# Searching crystals of space group P4/mmm that contain nickel for a set density

Of 11 crystals of space group P4/mmm that contain nickel, we looked for one with a density of 8.69 g/cm³ to within 0.20 g/cm³, calculating the density with vdW-DF-cx in SIESTA 5.4.2 for one candidate at a time. Below is the mean atomic mass of each candidate, which was known before the search.

| candidate | mean atomic mass (u) |
|---|---|
| Fe6NiPt | 73.61 |
| Co3Ni | 58.87 |
| Fe3Ni2 | 56.98 |
| NiPt | 126.89 |
| NiPtMo6 | 103.68 |
| Co6NiPt | 75.92 |
| Al3Ni2 | 39.67 |
| V2MnNi | 53.88 |
| NiCu6Pt | 79.38 |
| CoNi | 58.81 |
| NiSi | 43.39 |

We relied on a trend seen earlier for crystals of space group P4/mmm that contain nickel, where those with a higher mean atomic mass mostly also had a higher density.

The first candidate was Al3Ni2, with a density of 5.09 g/cm³. The value fell short of the target, so we moved to a higher mean atomic mass and took Fe6NiPt (73.61 u), which gave 10.16 g/cm³. Following a straight line through the last two points to a mean atomic mass of about 63.77 u, we chose Co3Ni (58.87 u). The result was 9.32 g/cm³. A straight line through the last two results put the target at a mean atomic mass of about 47.81 u. Of those left, NiSi came nearest, at 43.39 u, and gave 6.37 g/cm³. A linear estimate from the last two results gave a mean atomic mass of about 55.56 u. The closest remaining candidate was Fe3Ni2 (56.98 u), which gave 8.73 g/cm³. That matched the target of 8.69 g/cm³, so the search stopped after five runs.